Search among films with (100) faces for a target electron affinity

Among 14 films with (100) faces, I searched for one with an electron affinity within 0.1 eV of 3.7 eV, calculating the candidates one at a time with LDA in CP2K 2026.2.

Earlier calculations give the band gap of all candidates, as listed below.

```
candidate        crystal structure                     film  band gap (eV)
GeSn(100)                     Pmma          8.6 Å, H-capped          0.822
Sc2AlN3(100)                  C2/m                   13.8 Å          0.404
Al2O3(100)                    C2/m                   11.5 Å          4.598
MgGe3SnO8(100)                   –  10 Å, Sn at the surface          3.396
ZnCd4Se2S3(100)               Imm2                    4.1 Å          2.147
Zn5TeS4(100)                 I-4m2                    7.7 Å          1.454
RbAsC2N2(100)                    –   9 Å, As at the surface          2.439
In3As2P(100)                    C2                   12.6 Å          0.693
Si3Sn(100)                    Pmma          6.0 Å, H-capped          0.948
CaSO4(100)                    Cmcm                   10.5 Å          5.661
Al2InSbAs2(100)               Imm2                   10.5 Å          0.552
Si3Se2O4(100)                    –   8 Å, Se at the surface          3.811
AlGaInN3(100)                 P2_1                    9.8 Å          1.398
B3AsN2(100)                   Imm2                    7.1 Å          1.354
```

For films with (100) faces, earlier results indicate that a larger band gap mostly goes with a smaller value of electron affinity, and I chose the candidates with this in mind.

1. I started with AlGaInN3(100), which gives 4.3 eV.
2. That is too high, so I turned next to a crystal with a larger band gap: RbAsC2N2(100), whose band gap is 2.439 eV. It gives 2.4 eV.
3. The linear estimate from the last two results is a band gap of about 1.727 eV. Among the remaining crystals, Zn5TeS4(100) with 1.454 eV is nearest, and its result is 3.6 eV.

So this is the crystal that the search was meant to find, reached after three runs.